This section searches for the biaxial strain in the (001) plane that gives CuO (P4_2/mmc) a mean nearest-neighbour distance of 1.929 Å, with a tolerance of 0.001 Å. All runs use WC, as implemented in SIESTA. The available settings are limited to -2.4, -1.2, 0, +1.2 and +2.4 %.

The first run, at 0 %, gives 1.934 Å. So far the value is too high. The next setting, −1.2 %, is chosen on the side indicated by the fact that stretching a crystal usually moves its atoms apart, and it gives 1.929 Å. With this result inside the tolerance, the search is complete after two runs.